Calculations with PBE, run in GPAW, were set up to find the biaxial strain in the (001) plane at which the density of Si7Ge (P-4m2) reached 2.707 g/cm³, give or take 0.005 g/cm³. Only a fixed set of settings was available for the simulations: -3, -2, -1 and 0 %.

The first run, at −3 %, gave 2.781 g/cm³. The value so far was too high. Since stretching a crystal usually lowers its density, the next run used −2 %, which gave 2.744 g/cm³. Fitting a straight line to the last two runs gave an estimate of about −1.0 %. The closest available setting was −1 %, and it yielded 2.709 g/cm³. That was close enough to 2.707 g/cm³, and the search ended after three runs.